Tuning the density of Hf4CdPd (C2/m) by strain along [010] under uniaxial stress

Using PBE in the unnamed code, we looked for the strain along [010] under uniaxial stress at which the density of Hf4CdPd (C2/m) comes to 12.55 g/cm³, allowing a deviation of 0.01 g/cm³. Calculations are available only at -3, -2, -1 and 0 %, so the answer is limited to these settings.

A first calculation at 0 % yields 12.41 g/cm³. So far the result is too low. Because stretching a crystal usually lowers its density, the search continued with -1 % and obtained 12.45 g/cm³. By a linear estimate from the last two results the target lies near -3.5 %, so the next run was at -3 %, the closest available, giving 12.55 g/cm³. That is close enough to the target, 12.55 g/cm³, and the search stops here after three runs.